For ZrTa3WC5 (Cm), we want the biaxial strain in the (010) plane at which its volume per atom equals 11.005 Å³ within 0.020 Å³. Runs with PBEsol in VASP settle this. The settings available for the runs were -0.75, 0, +0.75 and +1.5 %, and no others.

We start at 0 %, which gives 11.104 Å³.

The value so far is too high. Since stretching a crystal usually gives it more volume, the next setting should lie on the side that corrects this, so we try -0.75 %, which gives 10.992 Å³.

That is close enough to the target of 11.005 Å³, and the search stops after two runs.

Interpolation between the runs puts the point of exactly 11.005 Å³ at about -0.663 %.